# Searching crystals that contain bismuth for a given band gap

Find, among 14 crystals that contain bismuth, one with a band gap of 1.294 eV within 0.050 eV. Each candidate is calculated in turn with PBE+D3 in PySCF 2.15.1. Before these calculations, the crystal structures were relaxed with PBE+D3(BJ).

Known beforehand is the mean atomic mass of every candidate:

```
candidate    structure  mean atomic mass (u)
Bi3SbTe5Se          Pm                   147
BiAsS2I2        Pmc2_1                   100
Bi2Te3            R-3m                   160
BiSbS2I2        Pmc2_1                   108
Bi8TeSe5          P2/m                   157
Bi3SbS6            R3m                    94
Bi4Te3            C2/m                   174
AuBiAsBr           R3m                   140
Bi4TeSe2          C2/m                   160
Bi4Se3            C2/m                   153
Bi2SbAsS4I4         Pm                   104
InBiPCl            R3m                    98
BiSb3Te4Se2         Pm                   124
Bi8Te5Se          P2/m                   171
```

Earlier results for crystals that contain bismuth show mean atomic mass and band gap mostly moving in opposite directions: a higher mean atomic mass, a smaller band gap. The next candidate is chosen accordingly.

The first candidate is BiAsS2I2, with a band gap of 1.351 eV.

To bring the value down, we choose a higher mean atomic mass. Bi2SbAsS4I4 has 104 u and gives 1.273 eV.

This is the crystal sought, found after two runs.